**Which pressure gives Sr2ZrHfO6 (Fm-3m) the mean nearest-neighbour distance we want**

So for Sr2ZrHfO6 (Fm-3m), we're looking for the pressure where the mean nearest-neighbour distance comes out at 2.2109 Å, within 0.0040 Å. The runs are PBEsol, done in VASP 6.6.1. We can't pick any setting we like. We can run at 0, 5, 10 and 15 GPa, and only there.

Let's begin at 0 GPa. We get 2.2222 Å. Right now we are too high. Here is the physics: pressure usually brings the atoms closer together. That points to 10 GPa. The result is 2.1841 Å. A linear estimate from the last two runs says about 3.0 GPa. Closest available is 5 GPa. It gives 2.2020 Å. So the search ends without a match. The target is 2.2109 Å. It sits between 0 GPa and 5 GPa. There is no setting between those two. The best we have is 5 GPa, which gives 2.2020 Å. A linear estimate puts the target at about 2.8 GPa.